This memo records a search for the share of Ca replaced by Mg at which CaF2 (fluorite) has a density of 3.42 g/cm³, within 0.01 g/cm³, using AM05 in VASP. Calculations can be carried out for 0, 25, 50, 75 and 100 % only, and at no other setting.

Starting at 75 %, the calculation gives 3.35 g/cm³.

Since the result falls short of the target and a single point gives no direction, a probe at 100 % follows. It returns 3.42 g/cm³.

This satisfies the tolerance, so no further runs are needed. Total: two runs.